The aim here is a density of states near the Fermi level of 0.872 states/eV per atom for Nb3Co3Si2GeSn (Pm), to within 0.004 states/eV per atom, by adjusting the strain along [100] under uniaxial stress. Each trial is a calculation with PBEsol in the unnamed code. The calculations can only be carried out at a fixed set of settings, namely -1, 0, +1 and +2 %.

The first run, at +2 %, gives 0.892 states/eV per atom. The first run already used a setting at one end of the available range, and its result came out too high. That leaves only settings on one side to try, so the next run uses +1 %. It gives 0.872 states/eV per atom. That result lies within the tolerance, and the search ends here, after two runs.